Calculations with r2SCAN in the unnamed code are used to find the strain along [0001] under uniaxial stress that brings the uniaxial stress of NbB2 (P6/mmm) to 3.254 GPa, within 0.300 GPa. Calculations can be done at -1, -0.5, +0.5 and +1 % and at no other setting.

Starting at -0.5 %, the result is -1.681 GPa.
It is known that more stretching needs more tensile stress. With the current value too low, the search continues at +1 %, which yields 3.298 GPa.
This agrees with 3.254 GPa to within the tolerance, and the search is complete.